Tuning NbN (NiAs type) to a target mean nearest-neighbour distance by way of the strain along [0001] under uniaxial stress

For NbN (NiAs type), the strain along [0001] under uniaxial stress is varied until the mean nearest-neighbour distance is 2.2143 Å within 0.0009 Å. Each run is a PET-MAD-S 1.6 calculation in UPET. Possible settings: 0, +0.8, +1.6 and +2.4 % only.

First run at +0.8 % gives 2.2207 Å. Next run: 0 %, chosen because the value is too high and stretching a crystal usually moves its atoms apart. It gives 2.2148 Å. Close enough to 2.2143 Å, and the search stops here.